The task is to bring the band gap of In2SeS (single layer) to 2.18 eV, within 0.01 eV, by changing the biaxial strain in its plane. Each run is an HSE06@PBE calculation in GPAW. The structures used here come from an earlier relaxation with PBE. The available settings are 0, +0.5, +1 and +1.5 %. Runs at any other setting are not possible.

We start at 0 %. The result is 2.26 eV. The first run used the setting at one end of the range, and its result was too high. Only settings on one side remain. The next run uses +0.5 % and gives 2.18 eV. That is within the tolerance, so the search stops here.